For CdCl2 (R-3m) we ask which biaxial strain in the (0001) plane gives a band gap of 4.59 eV within 0.01 eV. The answer comes from a series of HSE06@PBE calculations carried out in GPAW 26.7.0. The crystal structures were relaxed beforehand with a different method, PBE+D3(BJ). The available settings are -1, 0, +1 and +2 %, and no others can be used for a run.

The first run, at 0 %, gives 4.75 eV.

The value is above the target, but one run does not show the direction. So we try +2 %, which gives 4.59 eV. With this, we are within the tolerance of the target, and no further runs are needed.